# How to pick, from carbon-doped crystals that contain nitrogen, a crystal with a given change in volume per atom

Our question is which of 12 carbon-doped crystals that contain nitrogen has a change in volume per atom of 0.61 %, allowing a tolerance of 0.05 %. We calculate the change in volume per atom with GFN1-xTB in tblite, one candidate after another. For each candidate we also know the distance to the site's neighbours from previous calculations. These values are collected in the following table.

```
candidate  crystal structure                                                                defect  mean distance to neighbours (Å)
Ti4MoN5                 C2/m                                             C-doped, cell of 30 atoms                            2.128
B4PN3                   Pmm2                                             C-doped, cell of 32 atoms                            1.620
BN                    Cmc2_1  C-doped, +1.6% biaxial strain in the (11-20) plane, cell of 32 atoms                            1.589
AlB5N6                    Cm                                             C-doped, cell of 48 atoms                            1.621
Ti8N5                  P-4m2                                             C-doped, cell of 26 atoms                            2.112
B6PN5                     R3                                             C-doped, cell of 48 atoms                            1.610
TiN                NiAs type                                             C-doped, cell of 36 atoms                            2.113
B2PN                      Cm                                             C-doped, cell of 24 atoms                            1.657
HfTi4N5                 C2/m                                             C-doped, cell of 30 atoms                            2.112
Ti2N                P4_2/mnm                                             C-doped, cell of 24 atoms                            2.104
B3PN2                   P3m1                                             C-doped, cell of 24 atoms                            1.637
HfTi5N6                 C2/m                                             C-doped, cell of 24 atoms                            2.131
```

To choose among the candidates, we rely on earlier results for carbon-doped crystals that contain nitrogen. In those, a larger distance to the site's neighbours has mostly been accompanied by a larger change in volume per atom.

1. Our first choice is C-doped HfTi5N6. Its change in volume per atom turns out to be 1.28 %.
2. The result is too high. Following our rule, we turn to C-doped Ti2N, which has a smaller distance to the site's neighbours of 2.104 Å, and obtain 0.55 %.
3. To bring the value up toward the target, we pick a crystal with a larger distance to the site's neighbours, namely C-doped TiN with 2.113 Å. It yields 0.58 %.

This crystal therefore meets the target of 0.61 % within the tolerance, and the search stops after three runs.